## Finding the thickness of a film with (11-20) faces at which AlAs (wurtzite) reaches a target surface energy

To find the thickness of a film with (11-20) faces that brings the surface energy of AlAs (wurtzite) to 0.629 J/m² (tolerance 0.004 J/m²), we ran a series of PBE calculations in VASP 6.6.1. Only the settings 4, 8.1, 12.1 and 16.2 Å are accessible in the present set of runs.

The first run, at 12.1 Å, gives 0.638 J/m². To establish a direction after this too-high value, we calculated at 16.2 Å, obtaining 0.641 J/m². On the other side, at 8.1 Å, the next calculation gives 0.629 J/m², the previous step having gone the wrong way. Since this result is within the tolerance, no further runs were needed. In total, the search took three runs.